Which of the crystals of space group P-6m2 has the wanted maximum zone-centre phonon frequency without LO shift

Among 11 crystals of space group P-6m2, we look for one with a maximum zone-centre phonon frequency without LO shift of 190.7 cm⁻¹, within 20.0 cm⁻¹. The maximum zone-centre phonon frequency without LO shift is calculated for one candidate at a time with r2SCAN in the unnamed plane-wave code. Earlier calculations already provide the bulk modulus of each candidate, as listed below.

```
candidate   bulk modulus (GPa)
VWC2                     342.8
ScGaIn2O6                182.5
CuIr3                    305.8
ZrNb3N4                  311.5
NbMo2CN2                 357.3
TaNb2CN2                 318.2
LuGaIn2O6                171.6
Mo2AsN                   256.4
WMo2C3                   376.6
RbSr2AsBr2                25.0
TaCo6W                   291.9
```

Previous results for crystals of space group P-6m2 point to a pattern. Those with a higher bulk modulus tend to have a higher maximum zone-centre phonon frequency without LO shift, and this pattern steers the search. The calculation for TaNb2CN2, the first candidate, gives 656.5 cm⁻¹. Too high, so we move to a lower bulk modulus. The choice is RbSr2AsBr2, whose bulk modulus is 25.0 GPa, and its result is 181.4 cm⁻¹. That result lies within the tolerance, which makes this crystal the one being sought. The search ends after two runs.